Using PET-OMat-S in UPET, we calculate the elastic constant C33 of one candidate at a time, looking among 8 crystals of space group P31m that contain sulfur for one that gives 78 GPa within 1 GPa. The following table collects the mean nearest-neighbour distance of each candidate from earlier calculations.

| candidate | mean nearest-neighbour distance (Å) |
|---|---|
| ZnCd5SeS5 | 2.4955 |
| Cd5HgSeS5 | 2.5827 |
| Hg3SeS2 | 2.6156 |
| MgCd5SeS5 | 2.5401 |
| Zn6Te3SeS2 | 2.4664 |
| Zn3Hg3TeSe3S2 | 2.5030 |
| Zn3Cd3TeSe3S2 | 2.4946 |
| Mg3Zn3TeSe3S2 | 2.4638 |

Earlier results for crystals of space group P31m that contain sulfur show that those with a larger mean nearest-neighbour distance mostly have a lower elastic constant C33. We can use this to guide our choice.

We start with ZnCd5SeS5. The calculation gives 91 GPa.

We are above the target, so we go to Cd5HgSeS5, whose mean nearest-neighbour distance of 2.5827 Å is larger. This gives 83 GPa.

Too high. The next candidate should have a larger mean nearest-neighbour distance, so we take Hg3SeS2, at 2.6156 Å, and get 78 GPa.

This is within the tolerance of the target, so this crystal is the one we were looking for.